## Setting strain along [010] under uniaxial stress to reach a given band gap in Mg2Cd3Te4Se (Cm)

Search over strain along [010] under uniaxial stress for Mg2Cd3Te4Se (Cm). Goal: band gap = 1.02 eV within 0.01 eV. Runs: PBE, VASP. Runs are available only at -1.5, 0, +1.5 and +3 %.

First run at 0 % gives 1.08 eV. Too high. One run does not show the direction, so a second run at +3 %: 1.14 eV. Reverse direction, to -1.5 %: 1.03 eV. The result is close enough to 1.02 eV. Search ends.